I want the pressure at which the lattice parameter a of Sb2TeS2 (I4/mmm) reaches 4.41 Å, within 0.01 Å. I calculate it with PBEsol in GPAW. I can only run the calculation at 0, 2, 4 and 8 GPa.

I start at 0 GPa. It gives 4.45 Å.

The value so far is too high. Since pressure usually shortens the lattice parameters, I moved to 4 GPa, which gave 4.38 Å.

A straight line through the last two runs reaches the target at about 2.3 GPa. The nearest setting available is 2 GPa, which gives 4.41 Å.

This is close enough to 4.41 Å. The search ends after three runs.